**Which biaxial strain in the (010) plane gives Zn3CdTe2S2 (Cmm2) the mean nearest-neighbour distance we want**

At what biaxial strain in the (010) plane does the mean nearest-neighbour distance of Zn3CdTe2S2 (Cmm2) come to 2.474 Å, to within 0.001 Å? I looked for it with PBE+D3, run in SIESTA. Any run would have to use one of -2, -1, 0, +1 and +2 %.

At 0 %, the first result is 2.486 Å. The current value is too high. The relevant fact here is that stretching a crystal usually moves its atoms apart. Following it, the next setting is -1 %. That run gives 2.480 Å.

The linear estimate from the last two runs is about -2.0 %. I used -2 %, the closest setting, and got 2.474 Å. This one is within the tolerance. The search is finished.